Here's a search for the share of Cd replaced by Mg at which CdS (wurtzite) has a mean nearest-neighbour distance of 2.4548 Å (tolerance 0.0020 Å). All runs are PBEsol, done in VASP 6.6.1. The calculations can only be done at 0, 16.7, 66.7, 83.3 and 100 %. Any answer has to come from that set.

I started at 0 % and got 2.5246 Å. That first value was too high, and because it came from the setting at the edge of the range, there's just one direction left to try. 66.7 % came next and gave 2.4556 Å. Good enough, as it's inside the tolerance, and the search ends there.